Among 12 crystals that contain silicon, one with an elastic constant C33 of 395.2 GPa, within 10.0 GPa, is sought. Each candidate gets a separate SevenNet-0 calculation in SevenNet.

For each candidate, the mean nearest-neighbour distance from earlier calculations is as follows:

| candidate | structure | mean nearest-neighbour distance (Å) |
|---|---|---|
| LaTaSi2O8 | I-4m2 | 1.75 |
| Co2RuSi6 | P-3m1 | 2.32 |
| ZnCu2SiO4 | P-3m1 | 1.86 |
| Ca2LaSiP | P4mm | 2.89 |
| ZrSi2C3 | P6_3mc | 1.93 |
| Sr3YSi8 | R32 | 2.63 |
| NbSi6C7 | R3m | 1.90 |
| WSi2 | I4/mmm | 2.62 |
| VSiC2 | P3m1 | 1.90 |
| Ba3Cd3SiGe2 | R32 | 3.01 |
| SnSiO3 | R32 | 1.91 |
| HfVNiSi2 | I-4m2 | 2.46 |

Earlier results for crystals that contain silicon show that a larger mean nearest-neighbour distance mostly goes with a lower elastic constant C33. This guides the choice. For Sr3YSi8, the first candidate, the elastic constant C33 comes out as 95.2 GPa. Below the target. Next is ZnCu2SiO4, whose mean nearest-neighbour distance is smaller at 1.86 Å, giving 426.1 GPa. Drawing a straight line through the two latest points gives a mean nearest-neighbour distance near 1.93 Å, so ZrSi2C3 (1.93 Å) is next. It gives 392.5 GPa. That matches the target of 395.2 GPa, so this is the crystal sought. The search ends after three runs.